### A crystal with a set work function, chosen from films that contain silicon

The task is to find, among 13 films that contain silicon, a crystal whose work function lies within 0.070 eV of 5.221 eV. Candidates are calculated one after the other with rev-vdW-DF2 in CP2K.

The table below collects the mean nearest-neighbour distance of the candidates, as found in earlier calculations.

```json
[
  {"candidate": "AlMoSi(001)", "crystal structure": "–", "film": "8 Å, Al at the surface", "mean nearest-neighbour distance (Å)": 2.60},
  {"candidate": "PtIrSi2(100)", "crystal structure": "Pmn2_1", "film": "7.1 Å", "mean nearest-neighbour distance (Å)": 2.37},
  {"candidate": "ZrTaWSi2Ge(100)", "crystal structure": "–", "film": "8 Å, Zr at the surface", "mean nearest-neighbour distance (Å)": 2.68},
  {"candidate": "MoSiAs(001)", "crystal structure": "–", "film": "8 Å, As at the surface", "mean nearest-neighbour distance (Å)": 2.64},
  {"candidate": "Pt2Si(101)", "crystal structure": "I4/mmm", "film": "16.4 Å", "mean nearest-neighbour distance (Å)": 2.44},
  {"candidate": "Nb3V2W3Si6Ge4(100)", "crystal structure": "–", "film": "12 Å, V at the surface", "mean nearest-neighbour distance (Å)": 2.63},
  {"candidate": "Pt2SiGe(010)", "crystal structure": "Pmc2_1", "film": "12.0 Å", "mean nearest-neighbour distance (Å)": 2.42},
  {"candidate": "WSi2(001)", "crystal structure": "I4/mmm", "film": "11.7 Å", "mean nearest-neighbour distance (Å)": 2.58},
  {"candidate": "TaPtWSi2Ge(100)", "crystal structure": "–", "film": "8 Å, Pt at the surface", "mean nearest-neighbour distance (Å)": 2.64},
  {"candidate": "Hf2Nb3W3Si6Ge4(100)", "crystal structure": "–", "film": "12 Å, Hf at the surface", "mean nearest-neighbour distance (Å)": 2.66},
  {"candidate": "Ti2SiGe(010)", "crystal structure": "–", "film": "7 Å, Ge at the surface", "mean nearest-neighbour distance (Å)": 2.64},
  {"candidate": "NbWSi2Ge2(100)", "crystal structure": "–", "film": "12 Å, Ge at the surface", "mean nearest-neighbour distance (Å)": 2.63},
  {"candidate": "MoSiGe(001)", "crystal structure": "–", "film": "8 Å, Ge at the surface", "mean nearest-neighbour distance (Å)": 2.62}
]
```

Since earlier results for films that contain silicon show that those with a larger mean nearest-neighbour distance mostly have a smaller work function, the mean nearest-neighbour distance of each candidate offered a guide to where its work function would lie.

The first candidate is NbWSi2Ge2(100), and its work function comes out as 4.653 eV. The result lies below the target. The next candidate therefore has a smaller mean nearest-neighbour distance: WSi2(001), at 2.58 Å, which gives 4.668 eV. The result is too low. Turning to a smaller mean nearest-neighbour distance, the next candidate is Pt2Si(101) (2.44 Å), which gives 5.214 eV. This is the crystal sought, since its result meets the target of 5.221 eV.